## Determination of the pressure at which CdCN2 (R-3m) attains a specified mean nearest-neighbour distance

Calculations with PBEsol, carried out in Quantum ESPRESSO 7.5, were used to determine the pressure at which the mean nearest-neighbour distance of CdCN2 (R-3m) equals 1.47 Å within 0.01 Å. Calculations are available only at the following settings: 0, 5, 10 and 20 GPa.

The search begins at 0 GPa, where the result is 1.52 Å. As pressure usually brings the atoms closer together, and the value obtained so far was too high, the search continued with 10 GPa. The result was 1.49 Å. On a straight line through the last two results, the target lies at approximately 16.7 GPa. At 20 GPa, the closest available setting, the value is 1.47 Å. The search therefore ends, having required three runs in total.